This search looked for the pressure that brought the maximum zone-centre phonon frequency without LO shift of SiC (zinc blende) to 820.03 cm⁻¹, within 2.00 cm⁻¹, using PBEsol calculations in VASP. No runs were possible at settings other than 0, 3, 6 and 9 GPa.

The first calculation was done at 3 GPa and gave 798.06 cm⁻¹.

The value fell short of the target, and one run alone gave no direction. A run at 9 GPa followed and gave 820.54 cm⁻¹.

The result matched the target of 820.03 cm⁻¹ within the tolerance, and no further runs were made.

An interpolation between the results placed exactly 820.03 cm⁻¹ at about 8.86 GPa.